I ask which of 10 crystals that contain antimony has an estimated Vickers hardness of 5.11 GPa, within 0.08 GPa, and calculate the estimated Vickers hardness one candidate at a time with r2SCAN in VASP 6.6.1.

The table gives the mean nearest-neighbour distance of every candidate, as obtained in earlier calculations.

```json
[
  {"candidate": "Al3SbAs2", "structure": "I-4m2", "mean nearest-neighbour distance (Å)": 2.509},
  {"candidate": "AlGa2Sb3", "structure": "I-4m2", "mean nearest-neighbour distance (Å)": 2.663},
  {"candidate": "In4Sb3As", "structure": "P-43m", "mean nearest-neighbour distance (Å)": 2.745},
  {"candidate": "Al4Sb3P", "structure": "P-43m", "mean nearest-neighbour distance (Å)": 2.523},
  {"candidate": "In4SbP2N", "structure": "Pmm2", "mean nearest-neighbour distance (Å)": 2.407},
  {"candidate": "Al2GaSbP2", "structure": "P3m1", "mean nearest-neighbour distance (Å)": 2.412},
  {"candidate": "AlGa2Sb3", "structure": "P3m1", "mean nearest-neighbour distance (Å)": 2.660},
  {"candidate": "AlGaIn2Sb4", "structure": "P-4m2", "mean nearest-neighbour distance (Å)": 2.722},
  {"candidate": "Al3Sb2As", "structure": "Imm2", "mean nearest-neighbour distance (Å)": 2.538},
  {"candidate": "AlGaIn2Sb2As2", "structure": "Pmm2", "mean nearest-neighbour distance (Å)": 2.587}
]
```

Since earlier results for crystals that contain antimony mostly pair a larger mean nearest-neighbour distance with a lower estimated Vickers hardness, I use the mean nearest-neighbour distance to pick which candidate to try.

I start with Al2GaSbP2, whose estimated Vickers hardness comes out as 6.68 GPa. Since the value is too high, the next candidate should have a larger mean nearest-neighbour distance. I take AlGa2Sb3 (P3m1) (2.660 Å), which yields 5.05 GPa. This crystal is the one sought, as its value is close enough to 5.11 GPa to meet the tolerance.